Which of 13 crystals that contain titanium has a formation energy of -2.77 eV/atom, within 0.10 eV/atom? Candidates are calculated one at a time with PBE in CP2K 2026.2. Below, each candidate with its mean atomic mass, which is known beforehand.

```
candidate             mean atomic mass (u)
Ti4AlSi4Ge3 (C2)                      45.7
ZrTi3Si4 (Pmmm)                       43.4
SrZrTiPbO6 (Pm)                       53.0
Ti3Ge3S2O2 (C2)                       45.8
Ti2WMoSi4 (Pmm2)                      61.0
Zr4HfTi3Si8 (Pm)                      57.0
CaMgTi2O6 (Imm2)                      25.6
Mg2TiSiO6 (R3)                        22.1
Zr3Hf3TiN7 (I4mm)                     68.2
TiRh2W (P4/mmm)                      109.4
Sc2TiAlO6 (R32)                       26.1
TiSeO (half-Heusler)                  47.6
HfTi2SnO8 (P3m1)                      43.4
```

Guiding the choice: in earlier results for crystals that contain titanium, those with a higher mean atomic mass mostly had a higher formation energy.

For Zr4HfTi3Si8, the first candidate, the calculated formation energy is -0.86 eV/atom. With the value too high, Mg2TiSiO6 comes next for its lower mean atomic mass of 22.1 u, and it gives -2.76 eV/atom. Found it. This crystal meets the tolerance after two runs.